Finding the pressure at which NaInGeS4 (P6_3) reaches a target volume per atom

Using PBE in VASP 6.6.1, we searched for the pressure at which the volume per atom of NaInGeS4 (P6_3) equalled 23.985 Å³ within 0.300 Å³. Runs could be carried out only at 0, 2, 4 and 8 GPa, so the search was restricted to these settings.

The first run, at 0 GPa, gave 30.503 Å³.
Given a value that was too high, and given that pressure lowers the volume per atom, the search moved to 2 GPa. The calculation returned 28.060 Å³.
The linear estimate from the last two runs was about 5.3 GPa. The closest setting available was 4 GPa, and it gave 26.367 Å³.
Drawing a straight line through the last two results, we estimated the target at about 6.8 GPa. We ran at 8 GPa, the nearest available setting, and obtained 23.940 Å³.
This fell within the tolerance, so the search was complete after four runs.